You wanted to know what biaxial strain in the (001) plane brings the strain normal to the plane of TiN (rock salt) to 0.6 %, give or take 0.1 %. I ran PBEsol calculations in VASP to find out. The calculations can only be run at -1.5, -0.75, +0.75 and +1.5 %.

I started at +0.75 %, which gave -0.3 %. So far the value had come out too low. As a crystal that is stretched in a plane usually gets thinner across it, the sensible next step was -1.5 %, and that run gave 0.7 %. That falls within the tolerance, so no further runs were needed. Exactly 0.6 % would, by interpolation between the runs, correspond to about -1.275 %.